Calculations with PBE, performed in VASP 6.6.1, are used to determine the strain along [100] under uniaxial stress at which SiGe3O8 (P2) attains a minimum direct gap of 1.91 eV, to within 0.01 eV. The set of settings at which calculations were possible is limited to 0, +1.5, +3 and +4.5 %.

Calculated at 0 %, the value is 2.16 eV. A value that is too high at an extreme setting leaves only one direction open. Accordingly, +1.5 % was examined next, and it gave 2.14 eV. The direction was correct but the step too small. A further run at +3 % yields 2.05 eV. A straight line through the last two results reaches the target at about +5.3 %. The nearest available setting is +4.5 %, which gives 1.91 eV. The result is therefore within the tolerance, and the search concludes.